The biaxial strain in the (0001) plane is sought at which the volume per atom of SiC (R3m) comes to 10.497 Å³, to within 0.030 Å³. Runs use PBEsol with VASP 6.6.1. The entries for this crystal cover -1.5, -0.75, 0, +0.75 and +1.5 % and no other settings.

Starting at +1.5 %, the run gives 10.632 Å³. The current result is too high, and stretching a crystal usually gives it more volume. The search therefore moves to +0.75 %. This gives 10.491 Å³. With this run the target of 10.497 Å³ is reached within the tolerance, after two runs in all. Interpolation between the runs puts the exact value of 10.497 Å³ at about +0.782 %.